9 nitrogen-doped crystals that contain carbon. Looking for a substitution energy of −1.568 eV (within 0.080 eV). One calculation per candidate, PET-OMat-S in UPET.

Known from earlier runs: the change in volume per atom of each candidate. See the table.

```
candidate  crystal structure                     defect  change in volume (%)
Ta3NbC3                  R3m  N-doped, cell of 28 atoms                 −0.40
HfSiC2                    Cm  N-doped, cell of 32 atoms                 −0.66
Si4GeC3                I-42m  N-doped, cell of 32 atoms                 −0.31
Si3SnC4                P-43m  N-doped, cell of 32 atoms                 −0.81
TiC                 P6_3/mmc  N-doped, cell of 32 atoms                 −0.58
MgNi3C                 Pm-3m  N-doped, cell of 35 atoms                  0.04
Si5GeC6                 P3m1  N-doped, cell of 48 atoms                 −0.49
Si4SnC5                   Cm  N-doped, cell of 30 atoms                 −0.84
WSiC2                 P6_3mc  N-doped, cell of 32 atoms                 −0.56
```

We pick using a trend seen before in nitrogen-doped crystals that contain carbon. Those with a larger change in volume per atom mostly have a higher substitution energy. The trend is not assumed beyond nitrogen-doped crystals that contain carbon. Run 1 is N-doped TiC. Its substitution energy comes out at −2.576 eV. Too low a result points to a larger change in volume per atom, and N-doped Ta3NbC3, at −0.40 %, is calculated next, yielding −0.776 eV. From the last two results, a straight line points to a change in volume per atom of about −0.48 %. Ran N-doped Si5GeC6 (−0.49 %): −1.020 eV. Over target, so smaller change in volume per atom next. Candidate N-doped WSiC2, change in volume per atom −0.56 %. Result: −1.597 eV. This is the crystal we were looking for. The search ends.